Finding the biaxial strain in the (10-10) plane that gives SeCO (R3m) a chosen energy of the first bright exciton

Task: find the biaxial strain in the (10-10) plane at which SeCO (R3m) has an energy of the first bright exciton of 3.95 eV, give or take 0.01 eV. Each run uses HSE06+BSE in VASP 6.6.1. Before these calculations, each crystal structure had been relaxed with HSE06+D3. Calculations can be run at 0, +1.5, +3 and +4.5 %, and at no other setting.

The first run is at 0 %. It gives 4.08 eV.

The first setting was the outermost one available. Its value was too high. So the remaining choices all lie on one side. We try +3 % next and obtain 3.95 eV.

The target is met, so the search finishes.